Which of 15 crystals of space group R-3m that contain sulfur has a maximum zone-centre phonon frequency without LO shift of 302 cm⁻¹, within 8 cm⁻¹? We calculate the maximum zone-centre phonon frequency without LO shift for one candidate at a time, with PBEsol in VASP 6.6.1. We already have the mean nearest-neighbour distance for all candidates from earlier calculations. They are listed below.

```
candidate  mean nearest-neighbour distance (Å)
Pb5SeS4                                 2.9625
Sc2AsS                                  2.6369
MgPbS2                                  2.7163
Bi4S3                                   2.8686
NaLuS2                                  2.7202
KYS2                                    2.8415
GaAuS2                                  2.3147
Mg3ZnS4                                 2.5608
LiGaS2                                  2.4916
GeSnS2                                  2.7373
CsInS2                                  2.8494
Na2Li2SO                                2.3641
Sn2SeS3                                 2.5975
PtSn3S8                                 2.4615
CuSbS2                                  2.5768
```

We choose the next candidate with a rule from earlier results. For crystals of space group R-3m that contain sulfur, the maximum zone-centre phonon frequency without LO shift is mostly lower when the mean nearest-neighbour distance is larger.

Our first choice is GaAuS2. The calculated maximum zone-centre phonon frequency without LO shift is 441 cm⁻¹. The value is above the target. Next comes MgPbS2, whose mean nearest-neighbour distance is larger at 2.7163 Å. The result is 261 cm⁻¹. Linear estimate puts the mean nearest-neighbour distance at about 2.6248 Å, so Sc2AsS (2.6369 Å) is next. It gives 307 cm⁻¹. This crystal meets the target of 302 cm⁻¹. The search ends after three runs.